Search over biaxial strain in the (10-10) plane for a target mean nearest-neighbour distance in InGaZnO4 (R3m)

Search log for InGaZnO4 (R3m): which biaxial strain in the (10-10) plane gives a mean nearest-neighbour distance of 1.9809 Å, with a tolerance of 0.0007 Å? Each point is an r2SCAN calculation in VASP 6.6.1. Available settings for the runs: -1, -0.5, 0, +0.5 and +1 %, and no others.

First run at −1 %: 1.9767 Å. Result too low at this point. It is known that stretching a crystal usually moves its atoms apart. Following that, 0 % was tried and gave 1.9858 Å. The target should fall at about −0.54 %, going by a straight line through the last two runs. −0.5 % is the nearest available choice and gives 1.9813 Å. This meets the tolerance. Search finished.